Our question is at what pressure the volume per atom of SrTiO3 (cubic perovskite) reaches 11.42 Å³, allowing a tolerance of 0.05 Å³. To answer it, we run calculations with rSCAN in VASP 6.6.1. Only 0, 5, 10 and 20 GPa are available as settings for the runs, and any answer must be chosen from among them.

The first run is made at 0 GPa and gives a value of 11.94 Å³. With a value that is too high, we can use what physics tells us to pick the next setting. In this case pressure lowers the volume per atom, which points toward 5 GPa, and that setting gives 11.65 Å³.

A linear estimate from the last two runs points to roughly 9.0 GPa. The nearest setting we can use is 10 GPa, which gives 11.39 Å³. This is close enough to 11.42 Å³ to count as a match, so no further runs are needed. In total we made three runs.

Before moving on, let us collect the runs we have just described in one table, keeping the order in which they were done.

\begin{tabular}{lr}
\hline
pressure (GPa) & volume per atom (Å³) \\
\hline
0 & 11.94 \\
5 & 11.65 \\
10 & 11.39 \\
\hline
\end{tabular}